### Finding the pressure that gives NaInSe2 (R-3m) a target elastic constant C33

For NaInSe2 (R-3m), I need the pressure that brings the elastic constant C33 to 71 GPa, within 1 GPa. The runs use PBEsol in Quantum ESPRESSO 7.5. I have no settings other than 0, 1, 2 and 4 GPa to work with.

I begin with 0 GPa and get 61 GPa.

Since the first run sat at an extreme setting and gave too low a value, only one direction is left to search. The next run used 2 GPa. It gave 71 GPa. That is within the tolerance, so I stop here.